Target: a density of 3.765 g/cm³ for Si3Ge2 (R3m), within 0.010 g/cm³. To get there, the biaxial strain in the (0001) plane is changed and each run is calculated in LAMMPS with Tersoff. The available settings are -2.4, -1.2, 0, +1.2 and +2.4 %, and no others can be run.

At 0 % the result is 3.626 g/cm³. Current value too low. As stretching a crystal usually lowers its density, −2.4 % is the setting to try now. It gives 3.760 g/cm³. This meets the target of 3.765 g/cm³. Search ends.